Which of the crystals of three elements has the band gap we are after?

We are looking for a crystal with a band gap of 0.81 eV, within 0.20 eV, among 11 crystals of three elements. The band gap of each candidate is calculated with B3PW91 in VASP 6.6.1, one by one. The structures themselves were not relaxed in these calculations. That step had been done earlier with r2SCAN.

What we already know is the mean atomic mass of each crystal:

| candidate | structure | mean atomic mass (u) |
|---|---|---|
| Ca3PbF8 | Pm-3m | 40 |
| Cs4SeS | R-3m | 107 |
| Ga4SbAs3 | P6_3mc | 78 |
| HfGe5N8 | R-3m | 47 |
| BaTiO3 | Amm2 | 47 |
| AlIn4Sb5 | I-4m2 | 110 |
| LiGaO2 | I4_1/amd | 27 |
| GaIn5As6 | P3m1 | 91 |
| In3As2N | Cmc2_1 | 85 |
| LiAlO2 | I4_1/amd | 16 |
| BaTiF6 | R-3m | 37 |

Earlier results for crystals of three elements offer a useful guide: those with a higher mean atomic mass mostly have a smaller band gap.

We start with Ca3PbF8, which comes out at 6.87 eV. That is too high, so the next pick has a higher mean atomic mass: AlIn4Sb5, at 110 u. It gives 0.69 eV. This crystal fits the target of 0.81 eV, and the search ends here.